### Finding the pressure at which H3CF (P2_1/c) reaches a target band gap

The question addressed here is which pressure brings the band gap of H3CF (P2_1/c) to 9.61 eV, to within 0.01 eV, and it is answered by a series of TASK calculations with VASP. Before these calculations, the crystal structures had been relaxed with HSE06+D3. Runs are available at 0, 0.5, 1 and 1.5 GPa and at no other setting.

The first run, at 0 GPa, gives 9.72 eV. With the first run placed at the outermost setting and its result above the target, every remaining candidate lies on one side. The next step is 1 GPa, and it gives 9.62 eV. With this value inside the tolerance, the search is complete after two runs.